Using PBEsol in GPAW 26.7.0, we search for the share of Si replaced by Sn that brings the lattice parameter b of Si3Ge7 (Imm2) to 19.84 Å, accepting any result within 0.06 Å. The available settings are 0, 33.3, 66.7 and 100 %, and any answer must come from this list.

The first run, at 66.7 %, gives 20.60 Å.

That is too high, and one run does not tell us which way to go, so we made a second run at 33.3 %. It gives 20.23 Å.

The last step went the right way but not far enough, so the next run is at 0 %, further on. It gives 19.81 Å.

That result falls inside the tolerance, and the search ends after three runs.